At which biaxial strain in the (100) plane does the volume per atom of CrMoN2 (Cm) reach 9.581 Å³, within 0.020 Å³? Calculations with SevenNet-l3i5 in SevenNet 0.13.0 answer this. We can compute the crystal only at -1.2, 0, +1.2 and +2.4 %.

A first calculation at +1.2 % yields 9.436 Å³.

The current value is too low. It is known that stretching a crystal usually gives it more volume, so the search shifts to +2.4 % and finds 9.579 Å³.

The value falls inside the tolerance around the target, which ends the search after two runs.